The runs below search 10 crystals of space group P-4m2 that contain silicon for one whose elastic constant C13 is 30.5 GPa, allowing 3.0 GPa either way. Each run covers one candidate and uses MACE-MPA-0 in MACE. Listed below is the mean nearest-neighbour distance for each candidate, known from calculations carried out earlier.

```
candidate    mean nearest-neighbour distance (Å)
Si2GeSn                                   2.4834
Si3Ge                                     2.3834
SiGe2Sn                                   2.4881
La4MnFe3Si4                               2.5742
SiGe3                                     2.4299
Si3Pb                                     2.4746
TaSiC2                                    1.9473
MoSiC2                                    1.9220
TaSi3Ge4                                  2.4234
WSiC2                                     1.9251
```

Within crystals of space group P-4m2 that contain silicon, previous results show an opposite trend between the two properties: as the mean nearest-neighbour distance increases, the elastic constant C13 mostly decreases. The next candidate is chosen with this in mind. First, TaSiC2 is calculated. Its elastic constant C13 is 115.0 GPa. Too high, so the next choice is SiGe2Sn, whose mean nearest-neighbour distance is larger (2.4881 Å). The result is 46.0 GPa. The last result is too high, so a crystal with a larger mean nearest-neighbour distance is next: La4MnFe3Si4, whose mean nearest-neighbour distance is 2.5742 Å. It gives 31.4 GPa. This is the crystal that was looked for, found after three runs.